### Finding the share of Se replaced by S at which ZrSn3Se8 (P-3m1) reaches a set lattice parameter c

This search concerns ZrSn3Se8 (P-3m1): which share of Se replaced by S gives a lattice parameter c of 5.769 Å, within 0.010 Å? Each run is a PBE+D3(BJ) calculation in GPAW 26.7.0. We can only run the calculations at 0, 12.5, 62.5, 75 and 100 %.

Run one is at 62.5 %. It gives 5.893 Å. That is too high. One run does not show which way to go, so a second run follows at 12.5 %. It gives 5.968 Å.

This moved away from the target. We switch to the other side and run at 100 %, which gives 5.772 Å. This is within the tolerance, so the search ends here.